**Dependence of the minimum direct gap of NaBr (rock salt) on biaxial strain in the (001) plane**

At which biaxial strain in the (001) plane does the minimum direct gap of NaBr (rock salt) come to 4.139 eV, within 0.010 eV? We answer this with PBE calculations in FLEUR. The crystal structures had been relaxed with PBEsol before these calculations. Calculations are available only at 0, +1.5, +3 and +4.5 %.

A first run at +3 % returns 4.066 eV. The result lies below the target. To establish the direction, a second run at +4.5 % is needed, and it gives 3.997 eV. The linear estimate from the last two runs places the target near +1.4 %. We run at +1.5 %, the closest available setting, and obtain 4.138 eV. The value of 4.138 eV at +1.5 % meets the target. In total, three runs were needed.